How to screen crystals of space group R3m that contain tellurium for a target Grüneisen parameter

This search goes through 12 crystals of space group R3m that contain tellurium to find one with a Grüneisen parameter of 0.66, within 0.05. The Grüneisen parameter is calculated with PBEsol in VASP, one candidate at a time.

The table below collects the shear modulus for all candidates, known from earlier calculations.

\begin{tabular}{lr}
\hline
candidate & shear modulus (GPa) \\
\hline
Cd2TeS & 15 \\
Zn2TeS & 27 \\
CdHgTeSe & 14 \\
SnPbTeSe & 30 \\
ZnCdTe2 & 18 \\
Zn2TeSe & 26 \\
MgCdTe2 & 13 \\
MgZnTe2 & 16 \\
ZnBeTeSe & 34 \\
MgPbTeSe & 26 \\
GePbTeSe & 28 \\
Hg2TeSe & 14 \\
\hline
\end{tabular}

What do earlier results for crystals of space group R3m that contain tellurium tell us? Mostly, a higher shear modulus goes together with a larger Grüneisen parameter, and we will let this guide the choice.

The first candidate is Zn2TeS, and its Grüneisen parameter comes out as 0.94. Because the result is too high, we choose Zn2TeSe, whose shear modulus of 26 GPa is lower. Its result is 0.90. That is too high, so next is a crystal with a lower shear modulus: ZnCdTe2, at 18 GPa. It gives 0.76. The value lies above the target. A crystal with a lower shear modulus is therefore next: MgZnTe2, whose shear modulus is 16 GPa. It gives 0.64. This crystal matches the target, which ends the search after four runs.